**Search over share of Zn replaced by Cd for a set maximum zone-centre vibration frequency in ZnO (zinc blende)**

Calculations with AM05, run in SIESTA, are used to find the share of Zn replaced by Cd at which ZnO (zinc blende) has a maximum zone-centre vibration frequency of 532.25 cm⁻¹ to within 2.00 cm⁻¹. No settings other than 0, 25, 50 and 75 % are available for calculation.

The search starts at 50 %, which gives 521.76 cm⁻¹. The result falls short of the target. To find the direction, a second run is made at 25 %, which gives 531.05 cm⁻¹. The result is close enough to the target, and no further runs are needed.